You vary the pressure for Si2GeN4 (R3m) until its change in volume per atom comes to -1.10 % within 0.10 %. The calculations run in the chgnet package with CHGNet 0.3.0. Only the settings 2.5, 5, 7.5 and 10 GPa are available for runs.

At 10 GPa, the first calculation yields -4.09 %. Since the first run sits at an end of the available range and falls short of the target, the search continues on the one side that is left. The next run uses 5 GPa and gives -2.22 %. The last two runs, joined by a straight line, suggest about 2.0 GPa. The closest available choice is 2.5 GPa, and it yields -1.13 %. With this result the search is complete.